We calculate the maximum zone-centre phonon frequency without LO shift of 11 crystals of space group Pm that contain phosphorus one by one with PET-OMat-S+D3(BJ) in UPET until one reaches 348.4 cm⁻¹ within 6.0 cm⁻¹. The following table shows the bulk modulus of each candidate, taken from earlier calculations.

| candidate | bulk modulus (GPa) |
|---|---|
| Al4SbAsP2 | 72.4 |
| In8As5P3 | 56.8 |
| Al2AsP | 80.7 |
| Ga4SbAsP2 | 65.9 |
| GaIn5P6 | 66.6 |
| Ga2B2Sb2AsP | 80.0 |
| ZrHfP2Cl2 | 33.5 |
| Al3Ga2InP6 | 81.4 |
| In4SbAsP2 | 53.2 |
| As3PSe6 | 31.4 |
| Ga2In2Sb2AsP | 52.5 |

Among crystals of space group Pm that contain phosphorus, a higher bulk modulus mostly goes with a higher maximum zone-centre phonon frequency without LO shift, according to earlier results. The search uses this to pick the next candidate.

The search starts at Al3Ga2InP6, whose maximum zone-centre phonon frequency without LO shift is 457.3 cm⁻¹. Since the result is too high, the next candidate has a lower bulk modulus. We choose In8As5P3 (56.8 GPa) and obtain 313.5 cm⁻¹. Drawing a straight line through the two latest results, we expect the target at a bulk modulus of about 62.8 GPa. We take Ga4SbAsP2, at 65.9 GPa the closest left, and obtain 348.6 cm⁻¹. This crystal is the one the search looks for, so it ends here.